**Finding the pressure that gives PdSb (NiAs type) the lattice parameter c we want**

The question here is simple: which pressure gives PdSb (NiAs type) a lattice parameter c of 5.553 Å, to within 0.003 Å? We answer it step by step with PET-OMAD-S calculations in UPET. You cannot pick any setting you like, though. A run can be carried out at 0, 1, 2 and 4 GPa only.

Starting at 0 GPa, we obtain 5.581 Å. With the value currently too high, we can use the fact that pressure usually shortens the lattice parameters. This points us to 2 GPa, which gives 5.554 Å. That is close enough to the target of 5.553 Å, and we can stop.